Finding the shear strain between [010] and [100] at which MgZn3O4 (Cm) reaches the wanted minimum direct gap

Using HSE06@PBE in GPAW, we search for the shear strain between [010] and [100] at which the minimum direct gap of MgZn3O4 (Cm) equals 3.107 eV within 0.004 eV. Relaxation of the structures was done earlier, with r2SCAN. Runs are possible only at 0, +1.8, +3.6 and +5.4 %.

The first result, at 0 %, is 3.124 eV. Result of the first run: too high, at the end of the range of settings. The search therefore continues on the one remaining side, with +1.8 %, which gives 3.107 eV. This is close enough to the target, and the search ends after two runs.